Finding the thickness of a film with (010) faces at which NbWB2 (Amm2) reaches a given mean nearest-neighbour distance

The target is a mean nearest-neighbour distance of 2.0656 Å for NbWB2 (Amm2), within 0.0010 Å, and the setting to find is the thickness of a film with (010) faces. The runs used MACE-MPA-0 in MACE. Settings other than 4.8, 6.4, 8 and 9.6 Å cannot be run.

The first setting is 8 Å. The result is 2.0762 Å. Since the result is too high and a single run shows no direction, I ran 4.8 Å next. It gives 2.0506 Å. With the target between the results at 4.8 Å and 8 Å, the next setting is 6.4 Å, giving 2.0649 Å. The result is within the tolerance. The search is finished after three runs.